Identifying crystals that contain aluminium with a target minimum direct gap

The aim is to identify, from 8 crystals that contain aluminium, a crystal whose minimum direct gap equals 6.327 eV with a tolerance of 0.200 eV. Candidates are calculated one after another with WC in SIESTA. Prior to these calculations, all structures were relaxed using r2SCAN. Each candidate is listed below together with its mean atomic mass, which is known beforehand.

| candidate | mean atomic mass (u) |
|---|---|
| LuScAlInO6 (R3) | 46 |
| AlGaIn2N4 (R3m) | 48 |
| AlGaInAs3 (Imm2) | 73 |
| Na3AlF6 (Fm-3m) | 21 |
| Al3GaB2N6 (P3m1) | 21 |
| AlIn3As2P2 (R3m) | 73 |
| Al2GaIn2P5 (R3m) | 51 |
| BaAlBO3F2 (P-62c) | 33 |

Previous results for crystals that contain aluminium reveal an inverse correlation: those with a higher mean atomic mass mostly exhibit a smaller minimum direct gap. This informs the order of evaluation.

1. The initial calculation, for AlGaInAs3, returns a minimum direct gap of 0.498 eV.
2. As this falls short of the target, a crystal with a lower mean atomic mass is chosen next: Na3AlF6, with 21 u, which gives 6.233 eV.

This crystal thus satisfies the target, and the search ends after two runs in total.